For AlAs (wurtzite), the share of Al replaced by Zn is varied until the calculated lattice parameter c equals 6.619 Å within 0.005 Å. All runs use PET-OMAD-S+D3(BJ) in UPET. Calculations are available only at the following settings: 0, 5.56, 12.5 and 25 %.

The starting point is 5.56 %. The result there is 6.532 Å.

Since the result falls short of the target and the direction is not yet known, a further run is made at 25 %, giving 6.622 Å.

This satisfies the tolerance, and the search is concluded.

By interpolation between the runs, a value of exactly 6.619 Å corresponds to about 24.35 %.